A volume per atom of 24.99 Å³, within 0.04 Å³, is targeted for ScAlGaInAs4 (Pm) by varying the pressure. All runs were made in VASP 6.6.1 with PBEsol. The available settings are limited to 0, 0.5, 1 and 2 GPa.

Starting at 2 GPa, the result is 24.60 Å³. The value so far is too low. Since pressure lowers the volume per atom, the next run uses 0.5 GPa, which gives 25.16 Å³. A straight line through the last two runs reaches the target at about 0.96 GPa. The nearest available setting is 1 GPa, which gives 24.97 Å³. The target of 24.99 Å³ is thus met within tolerance, and the search stops here.